The goal was to find, among 13 copper-doped crystals, a crystal with a substitution energy of 1.313 eV, give or take 0.050 eV. Candidates were calculated one by one with PBEsol in the unnamed code.

The distance to the site's neighbours of the candidates had been calculated before, and the values appear in the table below.

```
candidate    crystal structure                      defect  mean distance to neighbours (Å)
Mn2CoIrGe2               P-6m2  Cu-doped, cell of 36 atoms                             2.59
Ta2Si                   I4/mcm  Cu-doped, cell of 24 atoms                             2.59
MgCd5Te6                  P3m1  Cu-doped, cell of 36 atoms                             2.57
ZnGeP2                   I-42d  Cu-doped, cell of 40 atoms                             2.25
HfSiO4                I4_1/amd  Cu-doped, cell of 48 atoms                             2.23
In2Ag                   I4/mcm  Cu-doped, cell of 24 atoms                             2.83
TaNi5                    F-43m  Cu-doped, cell of 24 atoms                             2.74
Pt2SiGe                 Pmc2_1  Cu-doped, cell of 32 atoms                             2.67
MnFe3Ni2Pt2               Pmmm  Cu-doped, cell of 32 atoms                             2.55
In2Ag9Sn                  P2/m  Cu-doped, cell of 24 atoms                             2.89
MnFeNi5Pt                 Immm  Cu-doped, cell of 32 atoms                             2.48
Pt4Si3Ge                    Pm  Cu-doped, cell of 32 atoms                             2.64
Al4Ag3                  I4/mmm  Cu-doped, cell of 35 atoms                             2.84
```

Among copper-doped crystals, a larger distance to the site's neighbours had mostly gone together with a lower substitution energy in earlier results. The search made use of this. The calculation for Cu-doped HfSiO4, the first candidate, gave 13.361 eV. With the result too high, the next pick was Cu-doped In2Ag9Sn, whose distance to the site's neighbours was larger at 2.89 Å. It gave 0.340 eV. Fitting a straight line to the two latest results gave a distance to the site's neighbours of about 2.84 Å. The nearest remaining candidate, Cu-doped Al4Ag3 with 2.84 Å, yielded 0.382 eV. That was too low, so the next candidate had a smaller distance to the site's neighbours: Cu-doped In2Ag, with 2.83 Å. It gave 0.179 eV. With Cu-doped In2Ag, the result drifted away from the target, showing that the distance to the site's neighbours was not the whole story. The search carried on. Since the value was below the target, Cu-doped TaNi5 was tried next, with a smaller distance to the site's neighbours of 2.74 Å. The result was 0.086 eV. The result for Cu-doped TaNi5 moved away from the target, against the rule of thumb, so the distance to the site's neighbours was not all that counted. The search went on. With the result too low, the next pick was Cu-doped Pt2SiGe, whose distance to the site's neighbours was smaller at 2.67 Å. It gave 1.270 eV. With that result, the search had found its crystal after six runs.